This section describes how I searched for the pressure at which the lattice parameter a of Mn2CoNi (Pmmm) equals 2.47 Å within 0.01 Å, with calculations at the PBE level in Quantum ESPRESSO 7.5. Only 0, 4, 8 and 12 GPa can be used as settings.

A first run at 0 GPa results in 2.51 Å. I found the value to be too high. As pressure usually shortens the lattice parameters, the next setting to try was 4 GPa, and it gave 2.49 Å. A straight line through the last two runs reaches the target at about 8.0 GPa. The nearest available setting is 8 GPa, which gives 2.47 Å. This falls within the tolerance, which ends the search after three runs.